Finding the pressure that gives Li2AlAgN2 (Pmn2_1) a target minimum direct gap

At what pressure does the minimum direct gap of Li2AlAgN2 (Pmn2_1) reach 0.42 eV, to within 0.01 eV? This is answered with a series of PBE calculations in VASP 6.6.1. The workflow supports runs at the following settings only: 0, 3, 6 and 12 GPa.

A first calculation at 0 GPa returns 0.44 eV. The first run used a setting at the end of the available range, and its result was too high. Only settings on one side therefore remain, and the next to try is 3 GPa, which gives 0.42 eV. That is within the tolerance of the target value, and no further runs are needed.